The question is which of 12 crystals that contain nickel has a volume per atom of 18.725 Å³, to within 0.300 Å³. The volume per atom is calculated for one candidate at a time with Quantum ESPRESSO at the rev-vdW-DF2 level. The candidates, together with their mean atomic mass, already known, are set out below.

<table>
<tr><th>candidate</th><th>mean atomic mass (u)</th></tr>
<tr><td>InNiSi (I4mm)</td><td>67.2</td></tr>
<tr><td>NiPtS2 (R3m)</td><td>79.5</td></tr>
<tr><td>NiSe (R3m)</td><td>68.8</td></tr>
<tr><td>ZnNiN2Cl2 (Amm2)</td><td>37.2</td></tr>
<tr><td>NiSe (zinc blende)</td><td>68.8</td></tr>
<tr><td>NiO2 (P-3m1)</td><td>30.2</td></tr>
<tr><td>NiHg (CsCl type)</td><td>129.6</td></tr>
<tr><td>NiBN2 (P-6m2)</td><td>24.4</td></tr>
<tr><td>NiO (P4/nmm)</td><td>37.3</td></tr>
<tr><td>GaNi (CsCl type)</td><td>64.2</td></tr>
<tr><td>NiSe (P4/nmm)</td><td>68.8</td></tr>
<tr><td>Ni2SeS (P4mm)</td><td>57.1</td></tr>
</table>

For crystals that contain nickel, previous results indicate that the volume per atom tends to be larger when the mean atomic mass is higher. This tendency informs which candidate is tried.

The calculation for Ni2SeS, the first candidate, yields 16.980 Å³. This is too low, so a crystal with a higher mean atomic mass is taken next: NiSe (zinc blende), whose mean atomic mass is 68.8 u. It gives 18.595 Å³. As the value lies within the tolerance of the target, this crystal is the one sought, found after two runs.